# Volume per atom of HfSi2N4 (Cc) as a function of pressure

At which pressure does the volume per atom of HfSi2N4 (Cc) reach 10.483 Å³, to within 0.020 Å³? Calculations with PBEsol in VASP 6.6.1 answer this. The choice is restricted to 0, 2, 4 and 6 GPa.

The first run, at 0 GPa, gives 10.587 Å³. The value so far is too high. Since pressure lowers the volume per atom, the next setting is 4 GPa, on the side this points to. It gives 10.380 Å³. Drawing a straight line through the last two results puts the target near 2.0 GPa. At 2 GPa, the nearest available, the value is 10.482 Å³. That is within the tolerance, so the search ends here.